## Si7GeSn2 (Cm): locating the biaxial strain in the (010) plane that yields a chosen volume per atom

This entry records a search for the biaxial strain in the (010) plane at which Si7GeSn2 (Cm) has a volume per atom of 23.89 Å³, to within 0.07 Å³. All runs use PET-OMat-S in UPET. It should be recorded that runs were possible at -2, -1, 0, +1 and +2 % and at no other settings.

The first run, at 0 %, gave 23.34 Å³. Given that stretching a crystal usually gives it more volume, a value that is too low indicates on which side the next setting should lie. Accordingly, +2 % was chosen and gave 24.04 Å³. With the target between the values at 0 % and +2 %, the intermediate setting +1 % was tried. It gave 23.69 Å³. No available setting gives a result within the tolerance. The two settings on either side of the target of 23.89 Å³ are +1 % and +2 %, and the closer of them is +2 %, which gave 24.04 Å³. Linear interpolation between their results indicates a setting of about +1.6 %.